### Searching crystals of space group P3m1 that contain silver for a target density of states near the Fermi level

This search targets a density of states near the Fermi level of 0.90 states/eV per atom (within 0.03 states/eV per atom) among 13 crystals of space group P3m1 that contain silver. I calculate candidates one by one with LDA in SIESTA. The table gives the volume per atom of every candidate, as obtained in earlier calculations.

| candidate | volume per atom (Å³) |
|---|---|
| Ag2PdSn | 17.5 |
| CuAgRu | 13.5 |
| CoCuAgIr | 13.0 |
| CuAg2Sn | 17.1 |
| Co5CuAg2 | 11.8 |
| InAgAuPd3 | 15.6 |
| InAgS2 | 23.6 |
| In3Ag7 | 18.1 |
| AlCuAg | 14.1 |
| InCoAgPd3 | 14.8 |
| InAgSn | 22.0 |
| AgRh | 14.7 |
| InAgAu3 | 19.4 |

I guide the selection by a trend seen in earlier results for crystals of space group P3m1 that contain silver: a larger volume per atom mostly comes with a lower density of states near the Fermi level.

For the first candidate, InAgS2, the calculation gives 0.17 states/eV per atom.

Since the value is too low, the next candidate should have a smaller volume per atom. I take CuAg2Sn (17.1 Å³), which yields 0.33 states/eV per atom.

With the result below the target, I move to Co5CuAg2, whose volume per atom of 11.8 Å³ is smaller. The calculation gives 0.89 states/eV per atom.

This crystal is the one sought, as its value is close enough to 0.90 states/eV per atom to meet the tolerance.